Volume per atom of Cs2Pb2I3Cl3 (P-4m2) as a function of pressure

The target is a volume per atom of 36.6 Å³ for Cs2Pb2I3Cl3 (P-4m2), to within 0.4 Å³. The setting varied is pressure, and each run uses PBE in the unnamed plane-wave code. Calculations are available only at the following settings: 0, 1.5, 3 and 6 GPa.

At 0 GPa, the starting point, the result is 45.6 Å³. The value so far is too high. Since pressure lowers the volume per atom, the next setting is 3 GPa, on the side this points to. It gives 39.9 Å³. A straight line through the last two runs reaches the target at about 4.7 GPa. The nearest available setting is 6 GPa, which gives 36.7 Å³. With that, the result lies within the tolerance, and the search stops after three runs.